# A chosen formation energy sought among crystals of space group P2_1/c

Among 14 crystals of space group P2_1/c, one with a formation energy of −1.4116 eV/atom, within 0.1000 eV/atom, was to be found. Candidates were calculated one at a time with PBE in SIESTA 5.4.2. The volume per atom of each candidate is known from earlier calculations and is listed below.

```
candidate  volume per atom (Å³)
WO3                       13.75
K2GeBr6                   31.51
ZnGeN2                    12.52
HfSiO4                    10.25
ZnSb4                     30.83
HgSb4                     33.71
BaSnO2                    20.45
CdSb4                     34.16
PbS2O5                    15.27
HfVO4                     11.36
TaNO                      10.89
HfSnO4                    12.92
CaMgO4                    11.58
CuF2                      11.84
```

In the search, use was made of earlier results for crystals of space group P2_1/c, which show that a higher formation energy is mostly found together with a larger volume per atom. First, PbS2O5 was calculated, with a result of −1.0903 eV/atom. The result exceeded the target, and ZnGeN2, whose volume per atom was 12.52 Å³, was chosen for its smaller volume per atom. It gave −0.2238 eV/atom. Against the rule of thumb, ZnGeN2 took the result further from the target. Evidently the volume per atom is not the only thing that matters, and the search went on. To bring the result down, HfSiO4 was taken next, as its volume per atom of 10.25 Å³ is smaller. It gave −2.8986 eV/atom. The last two results, joined by a straight line, reach the target at a volume per atom of about 11.51 Å³. The candidate nearest to this, CaMgO4 (11.58 Å³), gave −1.8503 eV/atom. Too low, so the search moved to a larger volume per atom, choosing CuF2 at 11.84 Å³. It gave −1.5086 eV/atom. With this value the target of −1.4116 eV/atom is reached within the tolerance, and this crystal was taken as the answer after five runs.